Target: volume per atom of NiPtSiGe (Pm) equal to 14.435 Å³ (tolerance 0.006 Å³). Varied: biaxial strain in the (010) plane. Method: MACE-MPA-0, MACE. Calculations are available only at -1.5, -1, -0.5 and 0 %.

The search starts at 0 %, which gives 14.478 Å³. −0.5 % is chosen next. The value so far is too high, and stretching a crystal usually gives it more volume. The run with −0.5 % gives 14.436 Å³. This value meets the target within the tolerance, and the search is finished after two runs.